## Setting pressure so that ZnPbSeS (P3m1) has the wanted effective hole mass

WC calculations in SIESTA are used to find the pressure at which ZnPbSeS (P3m1) has an effective hole mass of 0.561 mₑ, to within 0.008 mₑ. Runs are limited to 0, 2, 4 and 6 GPa.

Initial setting 0 GPa gives 0.723 mₑ. With the first run at one end of the range and its value too high, there is only one direction left to search. 2 GPa comes next and yields 0.652 mₑ. The last two points put the target near 4.6 GPa on a straight line. Run at 4 GPa, the nearest available, gives 0.602 mₑ. A straight line through the last two runs reaches the target at about 5.6 GPa. Nearest available setting: 6 GPa, giving 0.566 mₑ. 6 GPa gives 0.566 mₑ, within tolerance. Search done after four runs.